Among 12 crystals that contain tin, one with a Debye temperature of 923.96 K within 10.00 K is searched for. Each candidate is calculated in turn with SevenNet-0+D3(BJ) using SevenNet.

For each candidate, the volume per atom from previous calculations is shown in the table below.

| candidate | structure | volume per atom (Å³) |
|---|---|---|
| Hf2GeSnO8 | Cmm2 | 11.763 |
| Mg4Zr2SiSnN8 | P1 | 13.184 |
| Zn4SiSnO8 | F-43m | 10.861 |
| Ti2SiSnO8 | Imm2 | 10.258 |
| HfSiSn2O8 | C2/m | 11.174 |
| Al4SnPbO8 | Pm | 14.224 |
| HfSnPb2O6 | C2/m | 13.803 |
| Si6GeSnO16 | C2/m | 8.634 |
| MgCdSn2O6 | R3 | 12.315 |
| Ba3HfSn2O9 | P4/mmm | 14.477 |
| Zn2SiSnO6 | R3 | 10.375 |
| MgCdGeSnO6 | R3 | 11.526 |

In choosing among the candidates, use is made of the observation that, for crystals that contain tin, a larger volume per atom mostly goes with a lower Debye temperature. First, Zn2SiSnO6 is calculated. Its Debye temperature is 403.28 K. Since the value is too low, Si6GeSnO16 is calculated next for its smaller volume per atom of 8.634 Å³. The result is 920.33 K. With 920.33 K, Si6GeSnO16 meets the target of 923.96 K. In all, two runs were made.